For GaAlP2 (R3m), we look for the biaxial strain in the (11-20) plane that brings the volume per atom to 20.19 Å³, within 0.04 Å³. Each run uses PBEsol in VASP 6.6.1. The settings we can actually compute are -2.25, -1.5, -0.75 and 0 %, and that is the full list.

We begin with 0 %, which gives 20.29 Å³. Right now we are too high. Here the physics helps: stretching a crystal usually gives it more volume. That points us to -1.5 %, which gives 19.88 Å³.

The target falls between what we get at -1.5 % and at 0 %. We try -0.75 %, in between, and it gives 20.08 Å³. Here the search runs out of settings. 20.19 Å³ sits between what -0.75 % and 0 % give, and those two are neighbours, but each falls outside the tolerance. The best we have is 0 % at 20.29 Å³. A straight line between their results crosses 20.19 Å³ near -0.36 %.

This table collects the runs described above, in the order we did them.

```
strain (%)  volume per atom (Å³)
0                          20.29
-1.5                       19.88
-0.75                      20.08
```